The question here is which of 12 crystals that contain tantalum has a density of states near the Fermi level of 0.21 states/eV per atom, within 0.02 states/eV per atom. The density of states near the Fermi level is calculated one candidate at a time with PBE in GPAW.

For every candidate, the mean atomic mass is already available, as shown below.

```
candidate    structure  mean atomic mass (u)
TiTaSi2         P2_1/m                  71.2
TaAl3       Cu3Au type                  65.5
Ta3MoC4          Pm-3m                  85.9
BaSrHfTaO6       F-43m                  68.0
TaWC2            P-6m2                  97.2
TaMo2CN2          Amm2                  68.8
TaNbPt6         P4/mmm                 180.5
TaNbN2            Pmm2                  75.5
ScTaC2            R-3m                  62.5
TaAlN2           P-3m1                  59.0
TaNbSe5           I4mm                  95.5
TaCu              C2/m                 122.2
```

For crystals that contain tantalum, previous calculations suggest that a higher mean atomic mass usually goes together with a higher density of states near the Fermi level. The search made use of this trend. The search starts with TaCu, which gives 0.74 states/eV per atom. The result lies above the target, so TaAl3 is tried next, as its mean atomic mass is lower (65.5 u). It gives 0.56 states/eV per atom. The value is too high. The next choice is therefore TaAlN2, which has a lower mean atomic mass of 59.0 u, and its result is 0.22 states/eV per atom. With this value inside the tolerance, this crystal is the one that was looked for.